This search covers 9 crystals that contain palladium, and the aim is a maximum zone-centre phonon frequency without LO shift of 168.1 cm⁻¹ within 10.0 cm⁻¹. Candidates are calculated one by one with CHGNet 0.3.0 in the chgnet package.

Already known for all candidates, the mean atomic mass is listed below.

| candidate | structure | mean atomic mass (u) |
|---|---|---|
| PdPt | P4/mmm | 150.75 |
| CoPdO2 | R-3m | 49.34 |
| BaPd2P2 | P4/mmm | 82.42 |
| Cu3Pd | Cu3Au type | 74.26 |
| PdBi | NiAs type | 157.70 |
| FePd3 | Cu3Au type | 93.78 |
| MgPd | CsCl type | 65.36 |
| BaSrPdO3 | Imm2 | 63.23 |
| Mg2Pd | antifluorite | 51.68 |

The choice draws on earlier results for crystals that contain palladium: those with a higher mean atomic mass mostly show a lower maximum zone-centre phonon frequency without LO shift.

A first calculation, for PdPt, yields a maximum zone-centre phonon frequency without LO shift of 142.7 cm⁻¹.

The value lies below the target, so the search turns to a lower mean atomic mass and takes FePd3, at 93.78 u. This gives 167.4 cm⁻¹.

With this result, the crystal sought has been found.